Find the pressure for which the mean nearest-neighbour distance of Sc2TiPbO6 (R32) equals 1.973 Å, within 0.001 Å. The calculations use PBE and run in VASP. The allowed settings are 0, 3, 6 and 9 GPa. We cannot run a calculation at any other setting.

The first run is at 0 GPa. It gives 1.983 Å. We have a value that is too high. It is known that pressure usually brings the atoms closer together. This points to 6 GPa as the next setting. That run gives 1.971 Å.

Now the target is bracketed by 0 GPa and 6 GPa. A run at 3 GPa gives 1.977 Å. Compare the neighbouring settings 3 GPa and 6 GPa. One result lies above 1.973 Å and one below. Neither is within the tolerance, so no setting fits. The nearer result belongs to 6 GPa: 1.971 Å. A straight line between them meets the target at about 5.0 GPa.